We search for the biaxial strain in the (0001) plane that brings the volume per atom of GaInAsP (R3m) to 24.0 Å³, with a tolerance of 0.1 Å³. Each run uses PET-MAD-S 1.6 in UPET. Only the settings -1.5, -0.75, 0, +0.75 and +1.5 % are available for runs.

We start at 0 % and obtain 24.3 Å³.

The value so far is too high. Since stretching a crystal usually gives it more volume, the next run uses −1.5 %. It gives 23.7 Å³.

The linear estimate from the last two runs is about −0.75 %. We use the closest setting, −0.75 %, and get 24.0 Å³.

The run at −0.75 % gives 24.0 Å³ and meets the target. In total the search needed three runs.